## Finding the share of Te replaced by S that gives CdTe (zinc blende) a chosen maximum zone-centre vibration frequency

For CdTe (zinc blende), we look for the share of Te replaced by S that gives a maximum zone-centre vibration frequency of 226.3 cm⁻¹, to within 5.0 cm⁻¹. Each run is a PBE calculation in SIESTA 5.4.2. The choice is restricted to 0, 25, 50, 75 and 100 %, since these are the only settings at which a run can be made.

Starting at 50 %, we find 238.1 cm⁻¹. We are above the target, and one run cannot show the way. A second run, at 100 %, gives 275.5 cm⁻¹. A linear estimate from the last two runs puts the target near 34 %. The nearest setting we can use is 25 %, and it gives 226.5 cm⁻¹. This result lies within the tolerance, which completes the search.